# Finding the strain along [001] under uniaxial stress that gives BeS (zinc blende) a chosen maximum zone-centre phonon frequency without LO shift

At which strain along [001] under uniaxial stress does the maximum zone-centre phonon frequency without LO shift of BeS (zinc blende) reach 562.37 cm⁻¹, within 0.50 cm⁻¹? This section answers the question with PBE calculations in the unnamed code. The set of allowed settings is limited to -3, -2, -1 and 0 %.

The first run, at 0 %, gives 557.68 cm⁻¹.

The first run used a setting at one end of the range, and its value came out too low. Only settings on one side remain, so the next run uses -1 %. It gives 562.05 cm⁻¹.

Since this is close enough to 562.37 cm⁻¹, the search is complete.